# Finding the pressure that gives Zn5Cd3 (Pmm2) the wanted density

Goal: the pressure that brings the density of Zn5Cd3 (Pmm2) to 8.831 g/cm³, within 0.050 g/cm³. Each run is a calculation with PBEsol in GPAW. Runs are possible only at the following settings: 0, 3, 6, 9 and 12 GPa.

I start at 0 GPa, which gives 8.258 g/cm³. So far the result is too low. It is known that pressure raises the density. That points to 3 GPa as the next setting, and it gives 8.577 g/cm³.

A linear estimate from the last two points puts the target near 5.4 GPa. I run at 6 GPa, the closest setting, and get 8.841 g/cm³. That is close enough to the target of 8.831 g/cm³, and the search stops after three runs.